# A target formation energy among crystals of three elements

Which of 13 crystals of three elements has a formation energy of -1.99 eV/atom, within 0.10 eV/atom? We calculate the formation energy candidate by candidate with r2SCAN in the unnamed plane-wave code.

The mean atomic mass is already known for every candidate. The table lists it:

| candidate | structure | mean atomic mass (u) |
|---|---|---|
| VCoB2 | I-4m2 | 32.9 |
| NaNb2O5 | Cmmm | 36.1 |
| TiWO5 | I4mm | 44.5 |
| Co2Ni5Pt | I4/mmm | 75.8 |
| W2MoS9 | Cmmm | 62.7 |
| SrAlGe | P-6m2 | 62.4 |
| Al4Ni11Cu | Pm-3m | 51.1 |
| Sc6Al2O | Fm-3m | 37.7 |
| Sc3RuC4 | Immm | 35.5 |
| CuPd2Sn | P4/mmm | 98.8 |
| TiGa2Ag | P3m1 | 73.8 |
| AlAsO4 | I-4 | 27.7 |
| ScZrHg6 | P-6m2 | 167.5 |

The choice follows a trend seen in earlier results for crystals of three elements. Those with a higher mean atomic mass mostly also have a higher formation energy. Candidate one is Al4Ni11Cu, which yields -0.36 eV/atom. The result lies above the target. We move to a lower mean atomic mass and choose AlAsO4 (27.7 u), which yields -2.17 eV/atom. Drawing a straight line through the last two results, we expect the target at a mean atomic mass of about 30.0 u. The nearest candidate left is VCoB2 (32.9 u), which yields -0.58 eV/atom. After three runs, we stop the search. Judging from the results and the rule that guides the search, the wanted crystal has a mean atomic mass between 27.7 u and 32.9 u. No remaining candidate has a mean atomic mass in this interval. Of the computed crystals, AlAsO4 comes closest, with -2.17 eV/atom.